# Screening phosphorus-doped crystals for a target substitution energy

The target is a substitution energy of 1.7 eV ± 0.1 eV. Among 8 phosphorus-doped crystals, candidates are calculated one by one using r2SCAN+rVV10 (VASP). From earlier calculations, the candidates have the following changes in volume per atom:

```
candidate   crystal structure                     defect  change in volume (%)
GeBiSbTe4                 R3m  P-doped, cell of 28 atoms                 -2.99
WSeS                    P-6m2  P-doped, cell of 24 atoms                 -0.63
SnO                    P4/nmm  P-doped, cell of 32 atoms                 -1.55
MoTe2                P6_3/mmc  P-doped, cell of 24 atoms                  1.13
PbSb2Te4                 R-3m  P-doped, cell of 28 atoms                 -2.94
GeSb2Te3Se                 Pm  P-doped, cell of 28 atoms                 -2.44
NbW2SnS8                P-6m2  P-doped, cell of 36 atoms                  0.18
Si4SnC5                    Cm  P-doped, cell of 30 atoms                  3.52
```

Among phosphorus-doped crystals, previous calculations indicate that those with a larger change in volume per atom mostly have a higher substitution energy, which is used to select the next candidate.

The first calculation, for P-doped NbW2SnS8, yields 2.2 eV.

This is above the target, so the next candidate has a smaller change in volume per atom: P-doped SnO, with a change in volume per atom of -1.55 %. It gives 1.3 eV.

From a linear fit to the last two results, the target corresponds to a change in volume per atom near -0.78 %. P-doped WSeS, at -0.63 %, is calculated next: 1.7 eV.

This crystal is therefore identified as the one sought, and no further candidates are examined.